# A search of crystals that contain silicon by minimum direct gap

This section searches 15 crystals that contain silicon for one with a minimum direct gap of 1.2 eV. A deviation of 0.1 eV is allowed. Each candidate is calculated separately with TPSS in VASP 6.6.1. The structures used here come from an earlier relaxation with r2SCAN. For all candidates, the mean atomic mass is already available. The following table lists it.

```
candidate,structure,mean atomic mass (u)
Si4PbC5,Cm,37.96
TiSi2C3,P3m1,23.34
FeSi,P2_13,41.97
Ti2SiGeO8,Immm,27.04
Mg4TiSiO8,P3m1,21.51
MgSiP2O8,Amm2,20.19
Si3Sn2,C2/m,64.33
Si4GeC5,Cm,24.50
HfSiO4,R-3m,45.10
ZrHfSi2O8,P2,37.82
Si7PbC8,Pm,31.24
Si3Ge2,C2/m,45.90
HfSiGePbO8,P-1,51.20
MgSiSb2O8,Amm2,35.33
ZrSiC2,P3m1,35.83
```

We use a trend to guide the search. For crystals that contain silicon, earlier results link a higher mean atomic mass to a smaller minimum direct gap in most cases.

The search begins with ZrSiC2. Its minimum direct gap is 0.4 eV.

This result is too low. So the next candidate should have a lower mean atomic mass. I chose Ti2SiGeO8, with a mean atomic mass of 27.04 u. It gives 1.3 eV.

The result lies within the tolerance. This crystal is the answer, found after two runs.